Search among crystals that contain lithium for a target band gap

This search looked among 11 crystals that contain lithium for one with a band gap of 5.6 eV, within 0.2 eV. Candidates were calculated one after another using PBE in GPAW with local orbitals. Before these calculations, all structures were relaxed with PBEsol.

Each candidate's mean atomic mass was known beforehand, as listed here.

| candidate | structure | mean atomic mass (u) |
|---|---|---|
| Li4SnO4 | P-1 | 23 |
| LiCuCl2 | Pmn2_1 | 35 |
| LiBeAs | P4/nmm | 30 |
| Li2HClO | Pnma | 13 |
| K2LiBiI6 | Fm-3m | 106 |
| Li3Cu | Cu3Au type | 21 |
| Li4GaAu2As | R3m | 71 |
| Li2Pt | P6/mmm | 70 |
| LiMnBe3Au3 | R3 | 85 |
| LiTaO3 | R3c | 47 |
| LiPN2 | I-42d | 16 |

Candidates were chosen using a trend seen in earlier results for crystals that contain lithium, where a higher mean atomic mass mostly came with a smaller band gap.

First, Li4GaAu2As was calculated, giving 0.0 eV.

To raise the value, a lower mean atomic mass was needed. LiPN2, with a mean atomic mass of 16 u, came next and gave 3.9 eV.

Since the value was too low, Li2HClO was calculated next, as its mean atomic mass of 13 u was lower. The result was 5.5 eV.

This was the crystal that had been looked for, and the search ended after three runs.